The question for PdTe2 (CdI2 type) is at which pressure its volume per atom reaches 22.10 Å³, within 0.08 Å³. We answer it with PBEsol calculations in GPAW. We can run the calculations at 0, 1.5, 3 and 6 GPa and at no other settings.

The first run, at 0 GPa, gives 23.75 Å³. So far the result is too high. We know that pressure lowers the volume per atom, so that points to 3 GPa as the next setting. It gives 22.83 Å³. The straight line through the two most recent runs hits the target around 5.4 GPa. At 6 GPa, the nearest available setting, we get 22.14 Å³. That is inside the tolerance, so the search stops here after three runs.